For NiCu4 (R-3m), the strain along [0001] under uniaxial stress that gives a volume per atom of 11.54 Å³, within 0.01 Å³, is sought with MEAM calculations in LAMMPS. Only the settings -2.4, -1.2, 0, +1.2 and +2.4 % are available for runs.

Run one: 0 %, with 11.61 Å³. So far the result is too high, and stretching a crystal usually gives it more volume. The search therefore moves to -1.2 %: 11.54 Å³. This is within tolerance of the target, 11.54 Å³, and the search ends after two runs.